Search over thickness of a film with (10-10) faces for a given minimum direct gap of AlP (wurtzite)

This search determines the thickness of a film with (10-10) faces that gives AlP (wurtzite) a minimum direct gap of 2.319 eV within 0.004 eV. Each run is an r2SCAN calculation in GPAW 26.7.0. No runs can be made at settings other than 6.7, 10, 13.4 and 16.7 Å.

The first run, at 16.7 Å, gives 2.312 eV. Starting from an extreme setting gave a value that is too low. That leaves settings on one side only, and the next run, with 13.4 Å, gives 2.322 eV. The value falls inside the tolerance, which ends the search.